So here's the problem: for ScAl2GaO6 (R3), what biaxial strain in the (0001) plane gives a density of 4.29 g/cm³, to within 0.01 g/cm³? We'll work it out with PBEsol calculations in SIESTA. The set of possible runs is limited to 0, +1.5, +3 and +4.5 %.

The first run, at +1.5 %, gives 4.46 g/cm³.

The value so far is too high. We know that stretching a crystal usually lowers its density, so the next setting should lie on the side that corrects this. That points to +4.5 %, which gives 4.29 g/cm³.

That meets the target of 4.29 g/cm³ within the tolerance. The search took two runs in total.